For Ti2AlC (P6_3/mmc), the biaxial strain in the (0001) plane is varied until the volume per atom is 14.14 Å³ within 0.06 Å³. Each run is a PBEsol calculation in the unnamed code. We can run at -1.5, 0, +1.5 and +3 %, nothing in between.

Run one is at 0 % and gives 13.62 Å³.

Current result too low, and stretching a crystal usually gives it more volume, so the search moves to +1.5 %. Result: 13.94 Å³.

Drawing a straight line through the last two results puts the target near +2.4 %. Next run at +3 %, the nearest available, gives 14.26 Å³.

The target of 14.14 Å³ is bracketed by +1.5 % and +3 %, adjacent settings whose results both fall outside the tolerance. The nearer one is +3 % (14.26 Å³). By straight-line interpolation the target would be reached at about +2.4 %.